One by one, 10 crystals of space group I-4 are calculated with r2SCAN in the unnamed plane-wave code, with the goal of finding an elastic constant C33 of 48 GPa within 5 GPa. Earlier calculations give the volume per atom of each candidate, as listed in the following table.

| candidate | volume per atom (Å³) |
|---|---|
| GaInAg2Te4 | 32.38 |
| Zn2SiSnP4 | 20.70 |
| ZnAlInSe4 | 25.69 |
| ScSbO4 | 26.62 |
| BeSO4 | 11.63 |
| GaAg2BSe4 | 21.96 |
| SiGeO4 | 15.26 |
| Al5AsP4 | 20.99 |
| Al5AsN4 | 12.24 |
| BPO4 | 10.51 |

Among crystals of space group I-4, a larger volume per atom has mostly gone together with a lower elastic constant C33 in earlier results, and the search makes use of this.

The search starts with Al5AsP4, whose elastic constant C33 is found to be 133 GPa. Since the value is too high, we move to a crystal with a larger volume per atom, namely ScSbO4 at 26.62 Å³. Its result is 22 GPa. Fitting a straight line to the last two results places the target at a volume per atom of about 25.30 Å³. Among those left, ZnAlInSe4 with 25.69 Å³ comes closest, and the calculation returns 59 GPa. After three runs, the search closes without finding the crystal it was looking for. Judging from the results and the guiding rule, that crystal should have a volume per atom somewhere between 25.69 Å³ and 26.62 Å³, yet no remaining candidate lies in this interval. The nearest value obtained was 59 GPa, for ZnAlInSe4.